We search among 13 films that contain sulfur for one with an ionisation energy of 5.393 eV within 0.060 eV, computing one candidate after the other with PBEsol in VASP. From earlier calculations we already know the band gap of every candidate. The table collects these values.

\begin{tabular}{lrrr}
\hline
candidate & crystal structure & film & band gap (eV) \\
\hline
Pb5Se4S(110) & I4/mmm & 9.1 Å & 0.669 \\
ZrSnS4(110) & Imma & 5.1 Å & 1.157 \\
MgS(11-20) & wurtzite & 14.1 Å & 3.362 \\
PbS(11-20) & NiAs type & 12.2 Å & 0.562 \\
Ge5Te2Se2S(11-20) & R3m & 4.0 Å & 0.765 \\
NaBiS2(11-20) & – & 8 Å, Bi at the surface & 1.782 \\
MgHg2S3(11-20) & P3m1 & 4.1 Å & 1.828 \\
Zn2SeS(10-10) & P6\_3mc & 10.1 Å & 1.597 \\
K4TeC4S3N4(010) & – & 13 Å, Te at the surface & 3.548 \\
Ge5Te4S(010) & Cm & 4.1 Å & 0.526 \\
CdHgTeS(11-20) & R3m & 6.6 Å & 0.993 \\
Zn4CdSeS4(11-20) & R3m & 3.9 Å & 2.521 \\
Zn3Cd2SeS4(11-20) & R3m & 5.9 Å & 1.958 \\
\hline
\end{tabular}

To choose candidates, we use a trend from earlier results: among films that contain sulfur, a larger band gap mostly comes with a higher ionisation energy. A first calculation for Zn2SeS(10-10) yields 5.523 eV. The value lies above the target, so the next candidate has a smaller band gap: ZrSnS4(110) at 1.157 eV, giving 5.998 eV. The result for ZrSnS4(110) moves away from the target, against the rule of thumb, so the band gap is not all that counts. The search continues. We need a smaller band gap and take Ge5Te4S(010), with 0.526 eV. It returns 4.565 eV. A straight line through the last two results places the target at a band gap of about 0.891 eV. Among the remaining candidates, CdHgTeS(11-20) comes nearest, with 0.993 eV, and gives 5.378 eV. The result satisfies the target 5.393 eV, so the search ends here. It takes four runs.